**Picking one of the crystals that contain cadmium by its effective hole mass**

Our task is to find a crystal. It should have an effective hole mass of 0.19 mₑ, within 0.02 mₑ. The candidates are 11 crystals that contain cadmium, and we calculate them one by one with PBEsol in VASP 6.6.1.

Earlier calculations give the minimum direct gap of each candidate. The table below lists these values.

| candidate | structure | minimum direct gap (eV) |
|---|---|---|
| ZnCd3TeSe3 | P3m1 | 0.48 |
| Mg2BeCdS4 | Cm | 2.46 |
| Cd2Pb2TeS3 | R3m | 0.70 |
| Cd10Se9S | Cm | 0.50 |
| ZnCd4Se5 | I-4m2 | 0.55 |
| Zn3BeCd3Se7 | R3m | 0.79 |
| Cd4TeSe2S | P-42m | 0.43 |
| Be3CdSe3S | R3m | 2.52 |
| MgZn4CdO6 | C2 | 0.70 |
| MgCd2Te3 | Imm2 | 1.19 |
| ScCdPS | R3m | 2.05 |

For crystals that contain cadmium, a larger minimum direct gap mostly goes with a larger effective hole mass. Earlier results show this. It helps us pick the next candidate.

We start with ScCdPS. The calculation gives 1.69 mₑ. This result is too high. So we pick a crystal with a smaller minimum direct gap. We choose Cd4TeSe2S, whose minimum direct gap is 0.43 eV. It gives 0.15 mₑ. A linear estimate from the last two results places the target near a minimum direct gap of 0.47 eV. The closest remaining candidate is ZnCd3TeSe3, at 0.48 eV, giving 0.18 mₑ. This is the crystal we were looking for. The search stops here.